Searching crystals that contain indium for a chosen band gap

Among 15 crystals that contain indium, we look for a band gap of 3.1 eV with a tolerance of 0.1 eV. The band gap of each candidate is calculated with rSCAN in VASP, one at a time. The structures used here are not relaxed with the same method. They were relaxed earlier with PBEsol.

Below, the candidates are listed together with their mean atomic mass, which is known beforehand.

```
candidate      structure  mean atomic mass (u)
AlIn3As2P2            Cm                  72.9
Sc2In2Te3Se3        Imm2                  93.9
Al2GaInO6             R3                  33.5
GaIn2Ag12Sn       I4/mmm                 107.0
AlGaIn2N4             Pm                  47.8
Li4GaIn2Bi          R-3m                  67.0
La6AlInN2          Fm-3m                 100.3
GaInP2            Pmn2_1                  61.6
Ga2In4Sb3As2P         C2                  95.4
LiIn2Cd            F-43m                  87.2
La2ScInO6         P4/mmm                  53.4
In2CS               P3m1                  68.4
In2SiGeO7             Cm                  40.2
AlIn3Bi2P2            P1                 106.4
NaInO2              R-3m                  42.5
```

Earlier results for crystals that contain indium show that those with a higher mean atomic mass mostly have a smaller band gap. This rule guides the choice of the next candidate.

First, GaIn2Ag12Sn is calculated. The result is a band gap of 0.0 eV. To raise the result, we choose a lower mean atomic mass. The candidate AlGaIn2N4 (47.8 u) gives 1.2 eV. This is too low, so the next candidate should have a lower mean atomic mass. We take Al2GaInO6, whose mean atomic mass is 33.5 u. It gives 3.8 eV. Linear estimate from the last two results: mean atomic mass about 37.4 u. The nearest remaining candidate, In2SiGeO7 at 40.2 u, gives 3.1 eV. This crystal meets the target of 3.1 eV within the tolerance. The search ends here, after four runs.